Among 9 crystals of space group P4/mmm, one with a degree of spin polarisation near the Fermi level of 71.7 % (tolerance 3.0 %) is wanted. Candidates are calculated singly with rVV10 in the unnamed plane-wave code. The table lists the volume per atom of each candidate, taken from earlier calculations.

```
candidate,volume per atom (Å³)
TiRuPb2O6,12.68
Ba2TiRuO6,13.16
CsLiCuF4,16.03
NiCl2,23.66
Sr2TiRuO6,12.38
Ca2TiRuO6,11.90
CsLiCoF4,16.27
Al2CoAg,14.26
CoHgPb2O4,17.09
```

The choice of candidate follows a trend seen in earlier results for crystals of space group P4/mmm: a larger volume per atom mostly comes with a higher degree of spin polarisation near the Fermi level.

1. First, Sr2TiRuO6 is calculated, giving a degree of spin polarisation near the Fermi level of 21.9 %.
2. That is too low, so a crystal with a larger volume per atom comes next: CoHgPb2O4, with a volume per atom of 17.09 Å³. It gives 50.1 %.
3. Since the value is too low, we choose NiCl2, whose volume per atom is larger at 23.66 Å³. The result is 71.3 %.

With this result, the sought crystal is found and the search is complete.